At what strain along [110] under uniaxial stress does the transverse strain of Cu2S (P4_32_12) reach −0.199 %, to within 0.040 %? We answer this with PBEsol calculations in the unnamed code. Calculations are available only at -1, -0.5, +0.5 and +1 %, so the answer has to be one of these settings.

Starting at +1 %, we find −0.398 %. With the value too low, the relevant fact is that a crystal that is stretched in one direction usually shrinks across it. Accordingly the next run uses +0.5 %, giving −0.201 %. This is within the tolerance, so the search ends here.